Calculations with PET-OMat-S, performed in UPET 0.3.1, are used to locate the strain along [110] under uniaxial stress at which AlP (zinc blende) has a mean nearest-neighbour distance of 2.3527 Å, within 0.0020 Å. Within this study, a crystal can be computed at -4.5, -3, -1.5 and 0 % only.

Starting at 0 % gives a value of 2.3851 Å. It is well established that stretching a crystal usually moves its atoms apart. As the current result was too high, the setting -3 % was the sensible next choice, and it returned 2.3634 Å.

The two latest results, joined by a straight line, suggest about -4.5 %. At -4.5 %, the closest available value, the calculation gives 2.3534 Å. The value is acceptably close to 2.3527 Å, and no further runs are required.

The runs described above are gathered here in a single table, arranged in the order of their execution.

| strain (%) | mean nearest-neighbour distance (Å) |
|---|---|
| 0 | 2.3851 |
| -3 | 2.3634 |
| -4.5 | 2.3534 |